The aim was to find the biaxial strain in the (010) plane at which the density of Ag5PS4Cl2 (Amm2) reached 4.835 g/cm³, within 0.009 g/cm³. Calculations with PBE in ABINIT 10.8.3 were used. Runs were possible only at -1.6, -0.8, 0, +0.8 and +1.6 %.

At 0 %, the first run gave 4.792 g/cm³. It is known that stretching a crystal usually lowers its density. Because the current value was too low, −1.6 % was chosen next. It gave 4.879 g/cm³. A straight line through the last two runs reached the target at about −0.79 %. The nearest available setting, −0.8 %, gave 4.836 g/cm³. As this lay within the tolerance, the search stopped here, having used three runs.